Which of 9 crystals of space group R3m has a volume per atom of 23.4 Å³, within 0.6 Å³? We calculate the volume per atom one candidate at a time with MACE-MPA-0 in MACE 0.3.16.

The candidates and their known mean atomic masses:

```
candidate   mean atomic mass (u)
ZnGeN2                      41.5
Cu4PbP10                    51.4
Ga7As6P                     69.2
Zn2Pb3SeS4                  96.0
Cd5Se2S3                    81.6
Zr2Hf2N3                    83.1
MgZnS2                      38.5
RbScPBr                     60.3
Ca3AsPO8                    27.2
```

Earlier results for crystals of space group R3m show that those with a higher mean atomic mass mostly have a larger volume per atom. We use this to guide the choice.

The first candidate is MgZnS2, and its volume per atom comes out as 21.7 Å³. Since the value is too low, we choose ZnGeN2, with a higher mean atomic mass of 41.5 u, and obtain 12.1 Å³. With ZnGeN2, the value moves the wrong way, which shows that the mean atomic mass is not the only factor. We keep searching. Since the value is too low, we choose Cd5Se2S3, with a higher mean atomic mass of 81.6 u, and obtain 27.8 Å³. Fitting a straight line to the last two results places the target at a mean atomic mass of about 70.4 u. Ga7As6P, at 69.2 u, is the closest of those left, and its result is 23.2 Å³. With this the target 23.4 Å³ is reached, and this crystal is our answer. The search uses four runs.